Here, 11 single layers that contain bromine are candidates. One of them should have a maximum atomic spin moment of 2.73 μB, within 0.01 μB. The candidates are calculated one by one with PBE, using Quantum ESPRESSO 7.5. Earlier work provides mean nearest-neighbour distance for each candidate, as listed in the following table.

```
candidate   mean nearest-neighbour distance (Å)
CrBrO                                     2.157
CrSBr                                     2.432
CrBr3                                     2.520
VBrO                                      2.150
CrCo3S4Br4                                2.318
Cr3CoS4Br4                                2.377
CrCoS2Br2                                 2.342
VCr3Br4O4                                 2.150
VCrBr2O2                                  2.153
CoBr2                                     2.582
V3CrBr4O4                                 2.153
```

Earlier results are available for single layers that contain bromine. They show that those with a larger mean nearest-neighbour distance mostly have a larger maximum atomic spin moment, and the candidates are chosen accordingly. First, VCr3Br4O4 is calculated. The result is 2.47 μB. The result is too low. A larger mean nearest-neighbour distance is therefore sought. CrCo3S4Br4 is chosen (2.318 Å), and it gives 2.56 μB. The value is too low. The next candidate, Cr3CoS4Br4, has a larger mean nearest-neighbour distance (2.377 Å). For it, 2.68 μB is obtained. A linear estimate points to a mean nearest-neighbour distance of about 2.402 Å. Among the remaining crystals, CrSBr is closest (2.432 Å). For it, 2.73 μB is found. The target of 2.73 μB is met by this crystal. The search stops here.